At what strain along [1-100] under uniaxial stress does Te (P3_121) reach a minimum optical phonon frequency of 82.5 cm⁻¹, to within 1.0 cm⁻¹? I run PBE+D3 calculations in SIESTA to answer that. The available runs cover 0, +1, +2 and +3 %, with nothing in between.

At 0 %, the first run comes out at 90.3 cm⁻¹. The first run was made at an extreme of the available settings, and the value obtained was too high. Only the settings on one side therefore remain, and +1 % is taken next. It gives 88.2 cm⁻¹.

Going by a straight line through the last two points, the target lies at about +3.7 %. So I take +3 %, the nearest setting, which gives 69.5 cm⁻¹. A straight line through the last two results points to about +1.6 %. I run +2 %, the closest setting available, and it gives 82.9 cm⁻¹. It falls within the tolerance, which ends the search after four runs.